**Crystals of space group Cm selected by their band gap**

The aim is to find, among 13 crystals of space group Cm, a crystal with a band gap of 3.03 eV, allowing 0.20 eV. Calculations with PW91 in VASP 6.6.1 are done for one candidate after another. All calculations start from crystal structures that were first relaxed with PBEsol.

We start from the mean atomic mass of the candidates, which is known and listed here.

| candidate | mean atomic mass (u) |
|---|---|
| AlIn4Sb2As3 | 95.45 |
| ZrTiO4 | 33.85 |
| Al3Ga2InP6 | 43.42 |
| Al2GaIn2As5 | 72.79 |
| Y2HfSiO7 | 45.13 |
| Ta5CrSi3C3 | 89.75 |
| Ge2Sb2Te5 | 114.09 |
| ZrTa5Si3C3 | 93.02 |
| TiTa5Si3C3 | 89.41 |
| Y2ZrHfO7 | 50.87 |
| Al3Ga2InAs5P | 61.73 |
| HgSnPb2 | 183.42 |
| GaAlAs2 | 61.64 |

For crystals of space group Cm, earlier results indicate that the band gap is mostly smaller where the mean atomic mass is higher. This relation helps in choosing which candidate to try.

For Al3Ga2InAs5P, the first candidate, the calculated band gap is 1.05 eV.

As the value is too low, the next candidate should have a lower mean atomic mass. For ZrTiO4, with 33.85 u, the calculation gives 2.90 eV.

That crystal meets the target within the tolerance, so the search concludes here, having taken two runs.